# Which of the crystals of space group P4/mmm has the elastic constant C33 we are after?

We have 16 crystals of space group P4/mmm and want the one with an elastic constant C33 of 306 GPa, allowing 9 GPa. The elastic constant C33 is calculated with SevenNet-l3i5 in SevenNet 0.13.0 for one candidate at a time.

The following table shows the mean nearest-neighbour distance for all candidates, known from earlier calculations.

```json
[
  {"candidate": "ZrAl6W", "mean nearest-neighbour distance (Å)": 2.74},
  {"candidate": "Mg2ZrTiO6", "mean nearest-neighbour distance (Å)": 2.12},
  {"candidate": "Ce2TiAlO6", "mean nearest-neighbour distance (Å)": 2.07},
  {"candidate": "RbKBr2", "mean nearest-neighbour distance (Å)": 3.56},
  {"candidate": "FeGe2", "mean nearest-neighbour distance (Å)": 2.48},
  {"candidate": "Ti2CuPt", "mean nearest-neighbour distance (Å)": 2.69},
  {"candidate": "Ba2CdHgO4", "mean nearest-neighbour distance (Å)": 2.26},
  {"candidate": "Al2PtRh", "mean nearest-neighbour distance (Å)": 2.63},
  {"candidate": "TaNbC2", "mean nearest-neighbour distance (Å)": 2.25},
  {"candidate": "Mg2ZrHfO6", "mean nearest-neighbour distance (Å)": 2.21},
  {"candidate": "MgScHC", "mean nearest-neighbour distance (Å)": 2.13},
  {"candidate": "Al4Co2NiPt", "mean nearest-neighbour distance (Å)": 2.49},
  {"candidate": "SrHf2SnO6", "mean nearest-neighbour distance (Å)": 2.24},
  {"candidate": "FePd6Pt", "mean nearest-neighbour distance (Å)": 2.73},
  {"candidate": "Ca6GeSnO2", "mean nearest-neighbour distance (Å)": 2.59},
  {"candidate": "Ga2Ir", "mean nearest-neighbour distance (Å)": 2.59}
]
```

For crystals of space group P4/mmm, a larger mean nearest-neighbour distance mostly goes with a lower elastic constant C33, according to earlier results. This helps us decide which candidate to try.

First we calculate Ca6GeSnO2 and obtain 100 GPa.

Since we are below the target, we move to a smaller mean nearest-neighbour distance and try Ce2TiAlO6, with a mean nearest-neighbour distance of 2.07 Å. This gives 302 GPa.

This lies within the tolerance of the target, so we have found our crystal.